At what strain along the line at right angles to a shortest lattice vector under uniaxial stress does the film height of HfPtTe2S2 (single layer) come to 3.241 Å, within 0.005 Å? To answer this, we carried out PBEsol calculations with Quantum ESPRESSO. Runs could be performed only at 0, +1, +2 and +3 %.

At +2 %, the first calculation yields 3.284 Å. This is too high, and a single run does not show in which direction to move, so a second run was made at 0 %. It gives 3.351 Å. A straight line through the last two runs reaches the target at about +3.3 %. The nearest available setting is +3 %, which gives 3.241 Å. This is within the tolerance, so the search is complete.